The aim is to find the number of layers at which GaInSe2 (R3m) has a minimum direct gap of 1.68 eV (tolerance 0.05 eV). Calculations were run with PBE+D3(BJ) in GPAW. The available settings are limited to 1, 2, 3 and 4 layers.

At 4 layers, the starting point, the result is 0.61 eV. An undershoot at the very first run, which used the outermost setting, leaves a single direction open. Moving one step in that direction, to 3 layers, gives 0.81 eV. The change was in the right sense but insufficient, so 2 layers is tried, with a result of 1.10 eV. The direction was correct but the step too short. A run at 1 layer returns 1.65 eV. The value is accepted, being within the tolerance, and the search ends.